# The minimum direct gap of ZnBeS2 (P3m1) as a function of strain along [0001] under uniaxial stress

At which strain along [0001] under uniaxial stress does the minimum direct gap of ZnBeS2 (P3m1) reach 5.13 eV, within 0.02 eV? We answered this with calculations using PBE0@PBE in GPAW. Before the calculations, the structures were relaxed with a different method, PBEsol. The available runs are restricted to -2, -1, 0, +1 and +2 %, and intermediate settings were not computed.

A first calculation at 0 % yields 5.23 eV.

This is too high, and since one run does not show which way to go, we made a second run at +1 %, which gives 5.12 eV.

This is within the tolerance, which ends the search after two runs.